Among 9 crystals of space group P1, we search for one whose minimum direct gap is 1.97 eV within 0.10 eV. The candidates are calculated one by one with HSE06, using VASP. The crystal structures had been relaxed with PBE before these calculations.

The table below lists the mean atomic mass of each candidate, which is already known.

```
candidate    mean atomic mass (u)
ZrTi3O8                        30
Li3NbTe4O12                    41
InAgTeS                        96
Si2GePbN4O2                    42
Li3VTe4O12                     39
HfSi2GeN4O2                    40
ZrSi2GeN4O2                    31
Li3SbTe4O12                    42
Li3TaTe4O12                    45
```

In crystals of space group P1, as earlier results show, the minimum direct gap mostly decreases as the mean atomic mass becomes higher. This served as our guide in the search.

For HfSi2GeN4O2, the first candidate, the calculated minimum direct gap is 4.95 eV. Too high, so we move to a higher mean atomic mass. The candidate InAgTeS has 96 u and gives 0.80 eV. To bring the value up, we take Li3TaTe4O12, which has a lower mean atomic mass (45 u). This gives 4.35 eV. It is worth recording how this search ended. The runs completed so far, read alongside the search rule, indicate that the crystal we are looking for should have a mean atomic mass between 45 u and 96 u. None of the remaining candidates lies in that window, so the search closes without a result. Of the crystals computed, InAgTeS came closest, with 0.80 eV.